**Finding the strain along [001] under uniaxial stress that gives LuVO4 (I4_1/amd) a wanted band gap**

Here we search for the strain along [001] under uniaxial stress that gives LuVO4 (I4_1/amd) a band gap of 3.32 eV, within 0.01 eV, using r2SCAN in the unnamed plane-wave code. Only the settings -1.2, 0, +1.2 and +2.4 % are available for runs.

A first run at +1.2 % gives 3.29 eV. That is too low, and one run does not show which way to go, so we try +2.4 %. It gives 3.26 eV. Draw a straight line through the last two results: it hits the target near 0.0 %. The nearest setting we can use is 0 %, and it gives 3.32 eV. The result is within the tolerance, so no more runs are needed. The search took three runs.